The biaxial strain in the (0001) plane at which Ga2TeSe (P-6m2) reaches a given minimum direct gap

The question here is what biaxial strain in the (0001) plane brings the minimum direct gap of Ga2TeSe (P-6m2) to 0.53 eV, within 0.04 eV. Runs with PBE+D3(BJ) in GPAW 26.7.0 are used to find it. The settings covered by the runs are -3, -2, -1 and 0 %. No other settings can be checked with this data.

The first setting tried is 0 %, and the result is 0.18 eV. The first run used a setting at one end of the available range, and its value came out too low. Only settings on one side of it remain, so the next run uses -1 %. It gives 0.39 eV. Following a straight line through the two most recent runs, the target would be met at roughly -1.7 %. At -2 %, the nearest setting, the result is 0.61 eV. The search ends without a match. Of the available settings, -2 % and -1 % are neighbours, and their results fall on either side of 0.53 eV. Neither lies within the tolerance. The nearer one is -2 %, at 0.61 eV. Interpolating linearly between them gives about -1.6 % for the target.